In this example, the question is at which biaxial strain in the (001) plane the minimum direct gap of SiO2 (rutile) reaches 8.17 eV, within 0.04 eV. To answer it, we run calculations with G0W0@PBEsol in VASP. Before these calculations, the crystal structures had been relaxed with PBEsol. Keep in mind that runs can only be done at the following settings: -1.5, 0, +1.5 and +3 %.

Starting at +3 %, the result is 7.66 eV.
At this point the search has one direction open: the first run used an end setting and its value was too low. So +1.5 % is next, and it gives 7.91 eV.
Using a straight line through the two latest results, the estimate is about -0.1 %. The closest setting we can use is 0 %, and it yields 8.18 eV.
This result is close enough to the target of 8.17 eV, and the search stops here after three runs.